We want the biaxial strain in the (0001) plane at which ZnCdO2 (P3m1) has a volume per atom of 14.100 Å³, with a tolerance of 0.020 Å³. Each run is a MACE-MPA-0+D3(BJ) calculation in MACE 0.3.16. Runs can be done at -1, 0, +1 and +2 %, and at no other setting.

Starting at +1 %, the calculation gives 14.392 Å³. At this point the result is too high. It is known that stretching a crystal usually gives it more volume. Applying this, the next setting is 0 %, and the run gives 14.245 Å³.

A linear estimate from the last two runs puts the target near -1.0 %. We use the closest available setting, -1 %. It gives 14.092 Å³. The value is close enough to the target of 14.100 Å³, so no further run is needed.